The question was at which share of Ga replaced by Al the lattice parameter a of Ga4AsP3 (Cm) reaches 12.913 Å, within 0.003 Å. We answered it with PBEsol calculations in the unnamed code. The possible settings were 0, 25, 50, 75 and 100 %, and runs were restricted to these.

Starting at 0 %, we obtained 12.879 Å.

After the first run at the end of the range gave too low a value, the only settings left were on one side of it. We ran 25 % next. The result was 12.896 Å.

From a linear estimate through the last two runs, the target lay at about 50 %. We ran the nearest available setting, 50 %, and got 12.913 Å.

It lay within the tolerance, and the search stopped there.